Which strain along [110] under uniaxial stress gives Li3In (Fm-3m) a transverse strain of 0.512 %, within 0.090 %? Calculations with PBE, carried out in GPAW, settle this. Runs can be carried out at -3, -1.5, +1.5 and +3 %, and at no other setting.

The first setting tried is -3 %. It gives 1.103 %. Because a crystal that is stretched in one direction usually shrinks across it, the search can respond to a value that is too high in a definite way. It continues with -1.5 %. That run gives 0.484 %. With this value the target is reached within the tolerance. The search is complete. An interpolation between the runs places the exact value of 0.512 % near -1.57 %.